One at a time, candidates from 8 crystals of four elements are calculated with LDA in the unnamed plane-wave code, until one shows a degree of spin polarisation near the Fermi level of 23.1 % within 1.0 %. The geometries come from an earlier relaxation with PBEsol. The candidates and their known mean atomic mass are as follows:

```
candidate           mean atomic mass (u)
VRuBi2O6 (P4/mmm)                     67
Sr2RuSnO6 (P4/mmm)                    49
FeRuBi2O6 (P4/mmm)                    67
Sr2RuPbO6 (P4/mmm)                    58
SrHfTi2O6 (R32)                       46
FeCoNiPt (Pmmm)                       92
MnFeNi5Pt (Immm)                      75
CdCu2SnO4 (P-3m1)                     53
```

The choice is guided by a trend seen in earlier results for crystals of four elements: those with a higher mean atomic mass mostly show a higher degree of spin polarisation near the Fermi level.

Starting with VRuBi2O6, the degree of spin polarisation near the Fermi level comes out at 40.4 %. That is too high, so a crystal with a lower mean atomic mass comes next: CdCu2SnO4, whose mean atomic mass is 53 u. It gives 23.4 %. This is the crystal the search was looking for, found after two runs.